**What pressure gives Sr2NbInO6 (Fm-3m) the band gap we are after**

The aim was a band gap of 3.699 eV for Sr2NbInO6 (Fm-3m), within 0.005 eV, by adjusting the pressure. All runs were PBE calculations in VASP. I should mention that I'm limited to 0, 1.5, 3 and 4.5 GPa, and runs at any other setting aren't possible.

Starting at 0 GPa, I obtained 3.635 eV. The first run used a setting at one end of the range, and its result was too low. That leaves only the settings on one side, so I tried 1.5 GPa next, which gave 3.669 eV. Drawing a straight line through the last two results gives about 2.8 GPa for the target. The closest setting I could use was 3 GPa, and there the result was 3.702 eV. That falls within the tolerance, so no further runs were needed.